This section determines, by calculation with HSE06@PBE in GPAW, the biaxial strain in the (0001) plane that gives NaSrP (P-62m) a band gap of 1.899 eV to within 0.010 eV. The crystal structures had previously been relaxed with PBE. At settings other than -1, -0.5, 0, +0.5 and +1 %, no runs could be done.

The search begins at 0 %, where the result is 1.995 eV. As the value is too high and its dependence on the setting is not yet known, a second calculation is performed at +1 %. It yields 1.868 eV. Between 0 % and +1 % the result passes the target. A run at the intermediate setting +0.5 % gives 1.933 eV. The search ends without a setting that satisfies the tolerance. The results for +0.5 % and +1 %, which are neighbours in the available range, enclose the target of 1.899 eV. The closer one belongs to +1 % and equals 1.868 eV. The linear estimate for the target is +0.76 %.